The aim is to set the pressure so that Nb (bcc) reaches a change in volume per atom of -3.7 %, to within 0.2 %. Calculations with PET-OMAD-S in UPET 0.3.1 are used for this. Runs are only possible at 2, 4, 6 and 8 GPa.

To begin, we take 2 GPa. This yields -1.3 %. Starting at an extreme setting gave a value that was too high. Only one direction is now open. The next run uses 4 GPa and returns -2.6 %.

A linear estimate from the last two points puts the target near 5.7 GPa. We run at 6 GPa, the closest setting on offer, and get -3.8 %. The target is met, so the search finishes.